Which of the films with (001) faces has the wanted work function?

We search 11 films with (001) faces for a crystal whose work function is 4.22 eV to within 0.04 eV. Each candidate is calculated separately with PBEsol, using GPAW.

For each candidate, the mean nearest-neighbour distance is available from earlier calculations:

| candidate | crystal structure | film | mean nearest-neighbour distance (Å) |
|---|---|---|---|
| NiRuSiGe(001) | P2_1 | 4.7 Å | 2.31 |
| Ta(001) | bcc | 11.5 Å | 2.79 |
| PdP2(001) | C2/c | 5.0 Å | 2.24 |
| Zn2PdPt(001) | Cmcm | 4.0 Å | 2.61 |
| WSiGe(001) | Cmcm | 9.2 Å | 2.55 |
| ZrAs2(001) | Pnma | 4.5 Å | 2.62 |
| W2Mo(001) | I4/mmm | 9.5 Å | 2.64 |
| CoCu2(001) | I4/mmm | 11.0 Å | 2.46 |
| TiSiGe(001) | C2/c | 6.5 Å | 2.57 |
| WMo(001) | Imma | 13.3 Å | 2.67 |
| In(001) | – | 7 Å, In at the surface | 3.18 |

Earlier results for films with (001) faces show that those with a larger mean nearest-neighbour distance mostly have a smaller work function, and we use this to guide the choice.

1. The search begins with WMo(001), for which the work function is 4.78 eV.
2. The result lies above the target, so we pick In(001), whose mean nearest-neighbour distance of 3.18 Å is larger. Its result is 4.20 eV.

This crystal therefore meets the target of 4.22 eV, and the search is complete.